This section seeks the biaxial strain in the (001) plane that brings the minimum direct gap of Al4Ga2AsP5 (Cm) to 2.436 eV within 0.004 eV, using a series of HSE06@PBE calculations in GPAW. The crystal structures had been relaxed beforehand with r2SCAN. The set of settings at which calculations were possible is limited to 0, +1, +2 and +3 %.

The first calculation, at 0 %, gives 2.351 eV. A value that is too low at an extreme setting leaves only one direction open. Accordingly, +2 % was examined next, and it gave 2.411 eV. A straight line through the preceding two runs meets the target at approximately +2.8 %. Since +3 % is the nearest setting available, the calculation is made there, giving 2.436 eV. The calculation at +3 %, giving 2.436 eV, meets the target, and no further runs are required.